Selection of a crystal by minimum direct gap from crystals that contain nitrogen

Among 11 crystals that contain nitrogen, a crystal with a minimum direct gap of 0.71 eV, within 0.08 eV, was sought by calculating the minimum direct gap of one candidate after another with LDA in CP2K.

The candidates and their volume per atom, as known from earlier calculations, are set out below.

| candidate | structure | volume per atom (Å³) |
|---|---|---|
| Al4GaInN6 | Cm | 11.10 |
| AlB5N6 | P-6m2 | 9.62 |
| YN | P6_3/mmc | 16.32 |
| CaMgHN | I4_1md | 12.94 |
| Ga3AlN4 | Cm | 10.96 |
| SiGe5N8 | R-3m | 9.35 |
| Ga5InN6 | P3m1 | 11.86 |
| YAlN2 | P3m1 | 13.75 |
| YScIn2N4 | R-3m | 12.35 |
| YSc2In2N5 | R3m | 12.07 |
| Ga2InN3 | I-4m2 | 12.47 |

For crystals that contain nitrogen, earlier calculations indicate that the minimum direct gap is mostly smaller where the volume per atom is larger. The search made use of this. The search begins with SiGe5N8, which gives 2.21 eV. The value being too high, the search turns to Ga2InN3, which has a larger volume per atom (12.47 Å³). Its calculated value is 0.76 eV. This crystal is therefore the one that was sought, and the search ended there.